Calculations with HSE06@PBE in GPAW 26.7.0 were used to determine the biaxial strain in the (001) plane for which SnO2 (rutile) reaches a band gap of 2.324 eV, within 0.010 eV. Before the calculations, the structures were relaxed with a different method, PBE. Calculations are available only at 0, +0.5, +1 and +1.5 %, so the answer is limited to these settings.

A first calculation at 0 % yields 2.344 eV. With the first run at an extreme setting giving too high a value, there was only one way to go, and +1 % was run next, giving 2.252 eV. Since the results at 0 % and +1 % bracket the target, the next run was at +0.5 %, in between. It gives 2.296 eV. The neighbouring settings 0 % and +0.5 % bracket the target of 2.324 eV, but both results fall outside the tolerance, and the search stops without a match. The nearest result is 2.344 eV at 0 %. Joining the two results by a straight line gives about +0.21 % for the target.

A complete list of these runs, in the order in which they were made, is given in the table that follows.

| strain (%) | band gap (eV) |
|---|---|
| 0 | 2.344 |
| 1 | 2.252 |
| 0.5 | 2.296 |